## Screening crystals of space group I4/mmm for a specified Debye temperature

Out of 13 crystals of space group I4/mmm, the search looks for one with a Debye temperature of 336.2 K ± 20.0 K. Each candidate is calculated in turn with SevenNet-0 in SevenNet.

Values of mean nearest-neighbour distance from earlier calculations are available for all candidates and are shown here.

```
candidate,mean nearest-neighbour distance (Å)
Ta2Mo3,2.76
Nb2W2C3,2.16
Sr4TaNbAl2O12,2.10
Zr4CrC2N3,2.21
Sr4Sb2O,2.86
Mn2CuO3,2.17
FeNi2,2.44
Hf2Nb2C3,2.24
ThRu2Ge2,2.63
Nb2S5,2.33
Sr4P2O,2.70
Sr4As2O,2.76
NbW2,2.75
```

Among crystals of space group I4/mmm, a larger mean nearest-neighbour distance has mostly gone with a lower Debye temperature in earlier results, and the search uses this as a guide.

The first candidate is Mn2CuO3, with a Debye temperature of 367.3 K. The value is above the target. Next comes a crystal with a larger mean nearest-neighbour distance: Hf2Nb2C3, at 2.24 Å. Its result is 431.4 K. Hf2Nb2C3 moved the result away from the target, showing that the mean nearest-neighbour distance is not all that matters. To bring the result down, a crystal with a larger mean nearest-neighbour distance is chosen, namely FeNi2 at 2.44 Å, and it yields 338.4 K. The search therefore ends with this crystal, having required three runs in total.